The electronic permittivity of NaScO2 (R-3m) is to be brought to 3.919 (tolerance 0.007) by varying the biaxial strain in the (0001) plane. Each run uses PBEsol in Quantum ESPRESSO. Available settings for the runs: 0, +1.5, +3 and +4.5 %. No other values can be run.

Starting at 0 %, the result is 3.853.

The starting setting was the end of the available range, and its value was too low. The search can move in one direction only. Next: +3 %, giving 3.899.

Straight-line estimate: +4.3 %. Next run at the nearest available setting, +4.5 %. Result 3.935.

Search ended without a match. The results for +3 % and +4.5 %, which are neighbouring settings, lie on either side of 3.919, both outside tolerance. +4.5 % is closest at 3.935. Interpolated setting for the target: about +3.8 %.